The volume per atom of crystals of four elements and the search for a match

Among 11 crystals of four elements, we look for one with a volume per atom of 20.3 Å³, within 0.7 Å³. The volume per atom is calculated for one candidate at a time with rev-vdW-DF2 in VASP. The mean atomic mass of every candidate is already known and is listed in the table below.

```
candidate	structure	mean atomic mass (u)
W2Mo2Te5S3	Pm	107.8
Pb4TeSeS2	Pm	137.4
GeSnBi4Te8	Cm	146.3
GaTlTeSe	R3m	120.2
GaB3Sb2N2	P3m1	46.7
Al2TlAsC	P4mm	69.1
Sc2BiClO4	P4/mmm	49.8
Zr5TeSe8S	P3m1	83.2
Mg2CdSnO4	Pm	43.0
TiPbTeO2	Pmm2	82.9
AlB4PN4	Cm	15.7
```

For crystals of four elements, earlier results suggest a useful rule: where the mean atomic mass is higher, the volume per atom is mostly larger too. This helps decide which candidate to try. We start with W2Mo2Te5S3. Its volume per atom is 22.5 Å³. The result is above the target. Turning to a crystal with a lower mean atomic mass, we pick Zr5TeSe8S (83.2 u) and get 25.3 Å³. Contrary to what the mean atomic mass suggested, Zr5TeSe8S takes the result further from the target. The rule of thumb has its limits, and we carry on. To bring the value down toward the target, we take Sc2BiClO4, with a lower mean atomic mass of 49.8 u. Its result is 17.8 Å³. Following a straight line through the latest pair of results gives a mean atomic mass of about 60.9 u. At 69.1 u, Al2TlAsC is the closest candidate left, and it gives 20.7 Å³. This result is within the tolerance, and so this crystal is the answer to the search.